**Finding the pressure at which Ni3Sn4 (C2/m) has the desired density**

To find the pressure at which Ni3Sn4 (C2/m) has a density of 9.2 g/cm³ (within 0.1 g/cm³), I ran PET-OMat-S calculations in UPET 0.3.1. The set of possible settings is fixed: 0, 5, 10, 15 and 20 GPa.

The first run, at 15 GPa, gives 9.5 g/cm³. So far the value is too high. The next setting follows from the fact that pressure raises the density, which points to 5 GPa. Its result is 8.9 g/cm³.

The straight line through the two most recent points crosses the target at about 10.0 GPa. Running at 10 GPa, the nearest option, gives 9.2 g/cm³. That result is within the tolerance of the target, which ends the search.